Using LDA in ABINIT, we calculate the band gap of 12 crystals that contain indium one by one until a value of 1.21 eV, within 0.05 eV, is found.

Earlier calculations provide the mean nearest-neighbour distance for every candidate. These values are collected below.

| candidate | mean nearest-neighbour distance (Å) |
|---|---|
| InNiBi (half-Heusler) | 2.72 |
| In3AsP2 (P3m1) | 2.53 |
| InNiSb (half-Heusler) | 2.65 |
| InP (zinc blende) | 2.52 |
| AlInP2 (R3m) | 2.39 |
| LiIn2Pt (Heusler) | 2.79 |
| Ga2InAs2N (P3m1) | 2.23 |
| Li2MgIn (Heusler) | 2.82 |
| ScGaIn2N4 (R-3m) | 2.21 |
| AlIn3Sb4 (P-43m) | 2.71 |
| NbInPt (half-Heusler) | 2.66 |
| ScAl2In3N6 (P31m) | 1.96 |

In crystals that contain indium, as earlier results show, those with a larger mean nearest-neighbour distance mostly have a smaller band gap. The search is directed accordingly.

The search begins with InP. Its band gap is 0.59 eV. Because this is too low, the search moves to Ga2InAs2N, a crystal with a smaller mean nearest-neighbour distance of 2.23 Å. Its result is 0.00 eV. Contrary to the rule of thumb, Ga2InAs2N takes the result further from the target. The mean nearest-neighbour distance evidently does not decide alone, and we continue. With the result below the target, we continue with ScAl2In3N6, whose mean nearest-neighbour distance is smaller at 1.96 Å. It gives 1.48 eV. Since the result is too high, the next candidate should have a larger mean nearest-neighbour distance. We choose ScGaIn2N4, with 2.21 Å, and obtain 1.18 eV. This value agrees with the target of 1.21 eV within the tolerance, so this crystal is the one looked for.